The strain along [001] under uniaxial stress that brings Si3Ge3SnC (Cm) to a chosen density

The density of Si3Ge3SnC (Cm) should come to 4.391 g/cm³, within 0.005 g/cm³. The question is which strain along [001] under uniaxial stress achieves this, and PBE calculations in GPAW 26.7.0 settle it. The calculations could be run only at -1.2, 0, +1.2 and +2.4 %.

The search begins at 0 %, which gives 4.422 g/cm³.

The result is too high. Basic physics says that stretching a crystal usually lowers its density. This makes +2.4 % the sensible next setting. It returns 4.358 g/cm³.

The last two runs define a straight line. It hits the target at roughly +1.2 %. At +1.2 %, the nearest setting, the value is 4.390 g/cm³.

The search ends at +1.2 %, with a value of 4.390 g/cm³. It met the target after three runs.

The runs are gathered in the table that follows. Their order matches the order in which they were made.

| strain (%) | density (g/cm³) |
|---|---|
| 0 | 4.422 |
| 2.4 | 4.358 |
| 1.2 | 4.390 |